## Finding the pressure that gives SiGe (Cm) a target lattice parameter b

We ask at which pressure the lattice parameter b of SiGe (Cm) reaches 3.900 Å, within 0.001 Å. We answer this with Tersoff calculations in LAMMPS. Calculations are available only at 0, 0.5, 1 and 1.5 GPa.

The initial setting is 0 GPa. It yields 3.923 Å.
The current result is too high. It is known that pressure usually shortens the lattice parameters. This points to 0.5 GPa, which yields 3.915 Å.
A straight line through the last two runs reaches the target near 1.44 GPa. The nearest available setting is 1.5 GPa. It gives 3.901 Å.
With this result inside the tolerance, the search stops.